The aim is the strain along [001] under uniaxial stress at which NdMn2Si2 (I4/mmm) has a volume per atom of 16.50 Å³, within 0.01 Å³. Runs with PET-OMat-S in UPET are used to find it. The available settings are limited to -2, -1, 0, +1 and +2 %.

A first calculation at 0 % yields 16.46 Å³. It is known that stretching a crystal usually gives it more volume. The value so far being too low, +1 % was chosen next and gave 16.52 Å³. Settings 0 % and +1 % are neighbours, and the target of 16.50 Å³ lies between their results. Neither result falls within the tolerance. The closest is +1 %, with 16.52 Å³. A linear interpolation between the two reaches the target at about +0.7 %.